The question is which of 9 crystals of space group C222 has a minimum direct gap of 6.000 eV, within 0.100 eV. The minimum direct gap is calculated one candidate at a time with PBE in VASP. Below, the candidates are listed with their known mean atomic mass.

<table>
<tr><th>candidate</th><th>mean atomic mass (u)</th></tr>
<tr><td>HfTi2O6</td><td>41.1</td></tr>
<tr><td>ZrC2O6</td><td>23.5</td></tr>
<tr><td>HfTiGe2O8</td><td>41.6</td></tr>
<tr><td>Zn6Te4SeS</td><td>84.5</td></tr>
<tr><td>Ti2CO6</td><td>22.6</td></tr>
<tr><td>MgZn3Cd2O6</td><td>45.1</td></tr>
<tr><td>Si2CO6</td><td>18.2</td></tr>
<tr><td>AlGa2P3</td><td>43.2</td></tr>
<tr><td>ZrTi3O8</td><td>30.2</td></tr>
</table>

Earlier results indicate a rule for crystals of space group C222. Those with a higher mean atomic mass mostly show a smaller minimum direct gap. The search relies on this rule.

We start with ZrC2O6. The calculation gives 2.965 eV.

The result falls short of the target. So we choose Si2CO6, whose mean atomic mass is lower at 18.2 u. Its result is 6.038 eV.

This crystal fulfils the target of 6.000 eV. The search is complete.